What we set out to find was the biaxial strain in the (0001) plane that brought the phonon-limited electron mobility at 300 K normal to the strained plane of AlGaInN3 (P3m1) to 1309.61 cm²/(V s) within 8.00 cm²/(V s), using PBEsol calculations in Quantum ESPRESSO 7.5. Mobilities combine HSE06 bands (VASP) with GGA electron–phonon couplings (Quantum ESPRESSO). Only the settings -2.4, -1.6, -0.8 and 0 % are admissible for the calculations.

To begin with we ran at 0 %, and the result was 1361.67 cm²/(V s). That first run, at the outermost setting, gave a value that was too high. Nothing lay past it, so we went the other way to −1.6 %, and the result was 1291.44 cm²/(V s). Since −1.6 % and 0 % bracketed the target, we ran at −0.8 %, in between, and got 1314.78 cm²/(V s). This was close enough to 1309.61 cm²/(V s), so no further runs were needed.